The aim is to find, among 11 crystals that contain lithium, a crystal whose mean nearest-neighbour distance is 2.7261 Å, to within 0.0200 Å. Candidates are calculated one after the other using r2SCAN+SOC in the unnamed code. The mean atomic mass of each candidate is already known and listed below.

```
candidate	mean atomic mass (u)
Li7Sn2 (Cmmm)	31.78
Li2AuBi (F-43m)	104.96
LiHf2 (I4/mmm)	121.31
Li7BiO6 (R3)	25.25
LiBiO2 (R-3m)	61.98
Li2AuP (P6_3/mmc)	60.46
LiAuSe (P6_3/mmc)	94.29
LiAu (CsCl type)	101.95
LiZnAuSn (F-43m)	97.00
LiInAuSn (F-43m)	109.36
Li2HgPbTe4 (I-42m)	116.51
```

In earlier results for crystals that contain lithium, the ones with a higher mean atomic mass mostly had a larger mean nearest-neighbour distance as well. This serves as a guide for the search.

A first calculation for LiInAuSn yields a mean nearest-neighbour distance of 2.9765 Å.

That is too high, so the next candidate has a lower mean atomic mass: LiZnAuSn, with 97.00 u. It gives 2.8241 Å.

A linear estimate based on the last two results gives a mean atomic mass of about 89.05 u. Since LiAuSe is nearest among those left, at 94.29 u, it is calculated next and gives 2.7200 Å.

This meets the target: LiAuSe, with 2.7200 Å, found after three runs.